# A crystal with the wanted volume per atom among crystals that contain mercury

Which of these 15 crystals that contain mercury has a volume per atom of 25.827 Å³, within 0.700 Å³? I calculated the volume per atom one candidate at a time with PBEsol in VASP 6.6.1.

Known mean atomic mass for all candidates:

| candidate | mean atomic mass (u) |
|---|---|
| VHgPb3P4 (P-43m) | 111 |
| CdHgS2 (Cm) | 94 |
| Cs2Y2Hg2Se5S (Amm2) | 106 |
| Ba2CdHgSe4 (Pmn2_1) | 113 |
| Mg2BeCd2HgTe6 (Pm) | 104 |
| CdHg2PbSe4 (P3m1) | 130 |
| MgHg3 (Cu3Au type) | 157 |
| MgHgSb (half-Heusler) | 116 |
| ZnBeHgS3 (P3m1) | 62 |
| Al3Hg (P-6m2) | 70 |
| ZnHg3Te2SeS (Cm) | 129 |
| Mg2In2HgSi (Pm) | 84 |
| MgHgO2 (R-3m) | 64 |
| Hg2TeS (Pmn2_1) | 140 |
| LiHgN (half-Heusler) | 74 |

Guide for the choice: in earlier results for crystals that contain mercury, those with a higher mean atomic mass mostly also have a larger volume per atom.

MgHgO2 goes first and comes out at 13.333 Å³. Too low. Going to a higher mean atomic mass, I picked MgHgSb (116 u), which gives 26.238 Å³. So this crystal is the one, and no further candidates need checking.